Out of 11 crystals that contain gallium, we look for one with a band gap of 2.359 eV, within 0.090 eV, and compute the band gap one candidate at a time with r2SCAN in the unnamed plane-wave code. The mean atomic mass is known for each crystal, and we list it below:

```
candidate      structure  mean atomic mass (u)
MgGaInO4             R3m                  39.0
HfZn3AlGa2            P1                  77.3
Zn3Ga3SbAs2S3         Cm                  64.4
GaCu7              Fm-3m                  64.3
AlGa3P4             P3m1                  45.0
YAlGa6N8            C2/m                  40.4
Ga3SbN4               Cm                  48.4
Al2Ga5InN8         P-42m                  39.3
ScGaN2             P-4m2                  35.7
YGa2N3              Cmcm                  45.1
AlGa2InP4           P3m1                  50.6
```

If we look at earlier results for crystals that contain gallium, a higher mean atomic mass mostly comes with a smaller band gap. We choose the next candidate with that in mind.

We start with HfZn3AlGa2, and its band gap comes out at 0.000 eV.

Since we're below the target, we try AlGa3P4, with its lower mean atomic mass of 45.0 u. It gives 1.755 eV.

That is too low, so we pick a crystal with a lower mean atomic mass: ScGaN2, at 35.7 u, which gives 2.343 eV.

The calculation for ScGaN2 gives 2.343 eV, and that meets the target.